# Picking a crystal by minimum direct gap among crystals of space group P4/nmm

Which of 9 crystals of space group P4/nmm has a minimum direct gap of 3.3 eV, within 0.1 eV? The minimum direct gap is calculated with LDA in GPAW, one candidate at a time. The crystal structures were relaxed beforehand with r2SCAN+D3(BJ), a different method from the one used for these values. Known in advance is the mean atomic mass of each candidate, as listed here:

```
candidate,mean atomic mass (u)
CaPbF4,53.88
SrSnBr4,87.66
SrPbF4,61.80
Bi2S2O,99.62
PCl5,34.70
BaPbF4,70.09
BaSnF4,55.34
SrBiS2F,75.94
SrCaBr4,74.55
```

To pick the next candidate, we use a trend seen in earlier results for crystals of space group P4/nmm: a higher mean atomic mass mostly comes with a smaller minimum direct gap. Starting with BaPbF4, the result is 4.0 eV. The result is too high, so the search moves to a higher mean atomic mass. For SrBiS2F, with 75.94 u, the value is 0.6 eV. A straight line through the last two results puts the target at a mean atomic mass of about 71.29 u. Among the candidates left, SrCaBr4 comes nearest (74.55 u), and it gives 3.3 eV. The search among the candidates therefore ends with this crystal, whose result lies within the tolerance.